Here the question is which of 9 crystals with the Heusler structure has a net spin moment per atom of 1.001 μB, within 0.002 μB. To answer it, I calculate the net spin moment per atom with TPSS in VASP, one crystal at a time.

I start from the volume per atom of each candidate, known from earlier calculations:

| candidate | volume per atom (Å³) |
|---|---|
| MnGaPt2 | 14.722 |
| MnAlCo2 | 11.248 |
| MnAlCu2 | 12.653 |
| MnGaNi2 | 11.811 |
| MnRh2Sn | 15.206 |
| MnAlNi2 | 11.815 |
| MnGaPd2 | 14.474 |
| MnNi2Sn | 13.412 |
| MnGaCo2 | 11.312 |

Earlier results on crystals with the Heusler structure link a larger volume per atom to a larger net spin moment per atom in most cases, and I rely on that when picking candidates.

First I calculate MnGaNi2, which gives 1.024 μB. Since the value is too high, I choose a crystal with a smaller volume per atom, namely MnGaCo2 at 11.312 Å³. Its result is 1.023 μB. Too high, so the next candidate should have a smaller volume per atom. I pick MnAlCo2, with 11.248 Å³, which gives 1.001 μB. This crystal meets the requirement, so no further candidates need to be checked.